In this example, the question is which of 12 crystals of space group P-4m2 has a maximum zone-centre phonon frequency without LO shift of 322.35 cm⁻¹, within 20.00 cm⁻¹. We calculate the maximum zone-centre phonon frequency without LO shift for one candidate at a time, using RPBE in SIESTA 5.4.2.

Here is the mean nearest-neighbour distance of every candidate, taken from earlier calculations:

```
candidate  mean nearest-neighbour distance (Å)
Al2PN                                    2.089
ZrGe2Sn                                  2.721
AlInP2                                   2.465
TaSiC2                                   1.992
Al2SbAs                                  2.584
B2PN                                     1.750
MoSiC2                                   1.964
Hg4TeS3                                  2.643
NbSiC2                                   1.991
NbGe2Sn                                  2.631
HfSiC2                                   2.023
In2SbAs                                  2.797
```

Here a trend helps: among crystals of space group P-4m2, a larger mean nearest-neighbour distance mostly goes with a lower maximum zone-centre phonon frequency without LO shift, according to earlier results. This guides which candidate to try next. Starting with NbSiC2, the calculation yields 679.70 cm⁻¹. Because the result is too high, we choose Al2SbAs, whose mean nearest-neighbour distance of 2.584 Å is larger. Its result is 349.87 cm⁻¹. Next, we draw a straight line through the last two results. It meets the target near a mean nearest-neighbour distance of 2.633 Å, so we take NbGe2Sn, the closest remaining candidate at 2.631 Å, and get 251.35 cm⁻¹. After three runs, it is time to take stock. The rule behind the search, together with the results we have, places the wanted mean nearest-neighbour distance between 2.584 Å and 2.631 Å. No candidate that is still untried lies in that range. Of everything computed, Al2SbAs came nearest, at 349.87 cm⁻¹.